For 11 crystals that contain selenium, SevenNet-l3i5 calculations in SevenNet determine the volume per atom one crystal at a time until one matches 21.8 Å³ within 0.7 Å³.

The following table gives the known mean atomic mass for all candidates.

| candidate | structure | mean atomic mass (u) |
|---|---|---|
| In2CdSe4 | I-4 | 94.0 |
| BaZrAl2Se6 | I-42m | 75.6 |
| TiSe2O6 | P2_1/c | 33.5 |
| Mg2Mn2Te3Se | P3m1 | 77.5 |
| CaSeO4 | I4_1/a | 30.5 |
| Hg3SeS2 | P3m1 | 124.1 |
| Pb3TeSe2 | Immm | 151.2 |
| CuAgGeSe3 | Cm | 80.2 |
| GeSeS | P4/mbm | 61.2 |
| Pb8Te3Se3S2 | Pmm2 | 146.3 |
| Nb2Se5 | C2/m | 83.0 |

Earlier results for crystals that contain selenium show that those with a higher mean atomic mass mostly have a larger volume per atom. This guides the choice among the candidates.

The search begins with CaSeO4, which gives 13.0 Å³. That is too low, so the next candidate has a higher mean atomic mass: CuAgGeSe3, at 80.2 u. It gives 24.4 Å³. From a straight line through the last two points, the target lies at a mean atomic mass near 68.9 u. The nearest remaining crystal, BaZrAl2Se6 at 75.6 u, returns 24.0 Å³. To bring the value down, the next candidate is GeSeS, with a lower mean atomic mass of 61.2 u. It gives 21.9 Å³. This crystal meets the target, and the search ends.